# Selecting among sheets that contain tellurium by their electron affinity

The question addressed here is which of 12 sheets that contain tellurium reaches an electron affinity of 5.12 eV, allowing a deviation of 0.03 eV. Candidates were calculated singly with LDA in VASP. Structural relaxation was carried out beforehand with PBE+D3(BJ), and the resulting structures were used without further change. The following table lists the band gap of each candidate, taken from earlier calculations.

```
candidate             form  band gap (eV)
Bi2TeSe2          3 layers           0.55
As2Te3            3 layers           0.50
GaTe          single layer           1.43
Bi2Te2S       single layer           0.88
Bi4TeSe5          2 layers           0.41
Hf3TeS5       single layer           0.69
ScSbTe3           2 layers           0.29
BiSbTe2Se         3 layers           0.26
Bi4Te5Se      single layer           0.83
BiSb3Te6      single layer           0.74
Bi2Sb2Te3Se3  single layer           0.36
Bi3SbTe6      single layer           0.83
```

In earlier results for sheets that contain tellurium, crystals with a larger band gap have mostly shown a smaller electron affinity. This observation is used to choose among the candidates.

The search begins with As2Te3, which gives 4.50 eV. The next candidate is ScSbTe3, selected for its smaller band gap of 0.29 eV, since the previous value was too low. Its result is 5.13 eV. The result for ScSbTe3, 5.13 eV, lies within the tolerance, which ends the search after two runs.